# Setting the volume per atom of Sc2AsTe (R-3m) by adjustment of strain along [11-20] under uniaxial stress

This memo describes a search for the strain along [11-20] under uniaxial stress at which Sc2AsTe (R-3m) has a volume per atom of 23.657 Å³, with a tolerance of 0.020 Å³. The calculations use BEEF-vdW in VASP. Only the following settings can be evaluated: 0, +1, +2 and +3 %.

A first calculation at +1 % yields 23.427 Å³. At this stage the result is too low. It is known that stretching a crystal usually gives it more volume. The search therefore moves to +2 %, where the value is 23.541 Å³. Using a linear estimate from the last two runs, the target lies at about +3.0 %. The nearest available setting, +3 %, gives 23.654 Å³. This meets the tolerance, and the search is complete after three runs.

For reference, the complete set of runs is tabulated below in the sequence in which they were carried out.

```
strain (%)  volume per atom (Å³)
1                         23.427
2                         23.541
3                         23.654
```